**YScN2 (P3m1): strain along [0001] under uniaxial stress required for a target density**

The question is at which strain along [0001] under uniaxial stress the density of YScN2 (P3m1) reaches 5.10 g/cm³, within 0.01 g/cm³. Calculations with PET-MAD-S 1.6 in UPET answer it. Runs could be performed at 0, +1, +2 and +3 % and at no other settings.

The first run, at 0 %, gives 5.17 g/cm³. It is known that stretching a crystal usually lowers its density. As the current value is too high, the next run uses +1 % and gives 5.14 g/cm³.

Drawn through the last two runs, a straight line meets the target at about +2.3 %. The next run is at +2 %, the nearest setting, and gives 5.10 g/cm³. This is close enough to the target, and three runs suffice.